We sought to identify which of 11 films that contain carbon has a work function of 3.65 eV, to within 0.05 eV, by calculating the work function of one candidate at a time with PBEsol in VASP.

Values of mean nearest-neighbour distance for each candidate, taken from earlier calculations, are listed below.

| candidate | crystal structure | film | mean nearest-neighbour distance (Å) |
|---|---|---|---|
| VWCN(11-20) | R3m | 7.5 Å | 1.9471 |
| TiTaCN(11-20) | R3m | 6.1 Å | 2.0501 |
| TiMoC(11-20) | P3m1 | 7.5 Å | 2.0424 |
| Ta3CN2(010) | Imm2 | 4.5 Å | 2.0057 |
| Ta2WCN2(10-10) | – | 9 Å, C at the surface | 2.0177 |
| Zr4CN(010) | Cmmm | 15.3 Å | 2.2499 |
| LuNi2B2C(100) | I4/mmm | 3.4 Å | 1.7936 |
| TaNb2CN2(001) | Immm | 18.7 Å | 2.1486 |
| YNi2B2C(100) | I4/mmm | 3.5 Å | 1.7972 |
| SiC(100) | Pmma | 9.0 Å | 1.7651 |
| Ta4VC5(010) | Immm | 6.6 Å | 2.1197 |

In previous work on films that contain carbon, crystals with a larger mean nearest-neighbour distance were found for the most part to have a smaller work function. This observation informed the order in which candidates were examined. TaNb2CN2(001) was calculated first, with a work function of 3.48 eV. To raise the value, a candidate with a smaller mean nearest-neighbour distance was selected. Ta4VC5(010), with 2.1197 Å, gave 3.68 eV. This crystal thus satisfies the target of 3.65 eV and concludes the search.